### Finding the thickness of a film with (001) faces at which WGe2 (I4/mmm) has the wanted surface energy

For WGe2 (I4/mmm), the task is to tune the thickness of a film with (001) faces until the surface energy is 1.85 J/m², within 0.01 J/m². Each setting is calculated with PBEsol in GPAW. Only the settings 4.1, 8.2, 12.3 and 16.4 Å are available for runs.

The search begins at 12.3 Å, with a result of 1.83 J/m². The result falls short of the target, but one run alone cannot show which way to move. We therefore ran 8.2 Å, which gives 1.77 J/m².

The last step went the wrong way, so the next run is at 16.4 Å, on the other side. It gives 1.85 J/m². The value is within the tolerance, and we stopped the search at this point, after three runs in total.